**A search among crystals of three elements for a prescribed band gap**

The aim is to identify, from 16 crystals of three elements, a crystal whose band gap equals 2.026 eV with a tolerance of 0.200 eV. Candidates are calculated one after another with r2SCAN+D3(BJ) in the unnamed code. The table below gives the volume per atom of each candidate, taken from previous calculations.

```
candidate  structure  volume per atom (Å³)
LuSbO4        I4_1/a                11.968
ZnCN2          I-42d                12.850
H16Se2C11        P-1                 9.328
Sc2VN3         P-3m1                10.134
TiTaSe4        P-6m2                21.808
WSiO5           I4mm                14.571
CdH6C2        P2_1/c                10.008
Sm2Hf2O7       Fd-3m                13.351
ZnSnO2        P2_1/m                14.720
TaTeS            R3m                23.168
NbWS4          P-6m2                18.656
NbW2S6            Cm                18.275
ZnGeSe3          R-3                22.407
Sc2Si2O7      P2_1/m                11.081
In3As2P         Pmm2                27.157
Hf3TiO8         Pmm2                10.737
```

For crystals of three elements, earlier data suggest that the band gap is mostly smaller where the volume per atom is larger, which is used to direct the search. The search starts with CdH6C2, yielding 4.119 eV. As this exceeds the target, a crystal with a larger volume per atom is chosen next: NbW2S6, with 18.275 Å³, which gives 0.000 eV. Joining the two most recent results with a straight line indicates a volume per atom of roughly 14.209 Å³. WSiO5, at 14.571 Å³, is the closest remaining choice and returns 2.109 eV. The target is reproduced within the tolerance, and this crystal is accordingly selected.